## Finding a crystal with a set effective electron mass among crystals that contain magnesium

Using LDA in SIESTA, I calculate the effective electron mass of one candidate at a time, looking among 14 crystals that contain magnesium for a value of 0.23 mₑ within 0.01 mₑ. The geometries come from an earlier relaxation with PBEsol.

Earlier calculations give the band gap of each candidate:

```
candidate              band gap (eV)
Mg2TiGeO6 (R3)                  3.18
Mg2CdO3 (P-3m1)                 2.02
Mg2SiSnO6 (Cc)                  2.42
MgZn2O3 (Cmc2_1)                1.64
MgZnCdHgS4 (P3)                 1.15
MgHgSe2 (Pm)                    0.48
Mg3Zn3CdHg5S12 (P31m)           0.82
MgZn6CdO8 (Cm)                  0.92
MgZnGe2O6 (R3)                  2.94
MgGaInO4 (Imma)                 2.17
Mg2SiGeO6 (Cm)                  3.22
Mg6TeSe4S (P3m1)                1.52
MgZn2CdSi2O8 (C2)               2.63
MgZnGe2O6 (C2/c)                2.35
```

For crystals that contain magnesium, earlier results show band gap and effective electron mass mostly rising together: a larger band gap usually means a larger effective electron mass. I pick candidates accordingly.

My first run is for MgZn6CdO8. The effective electron mass is 0.16 mₑ.

The result is below the target. Next is MgZnCdHgS4, whose band gap is larger at 1.15 eV. It gives 0.13 mₑ.

MgZnCdHgS4 moved the result further from the target, so the band gap alone is not a reliable guide. Since the value falls short, I move to a larger band gap and choose Mg6TeSe4S (1.52 eV). The result is 0.19 mₑ.

A linear estimate places the target at about 1.77 eV in band gap. Among the remaining crystals, MgZn2O3 (1.64 eV) is nearest. Its result is 0.23 mₑ.

This is the crystal I was looking for, so the search ends here.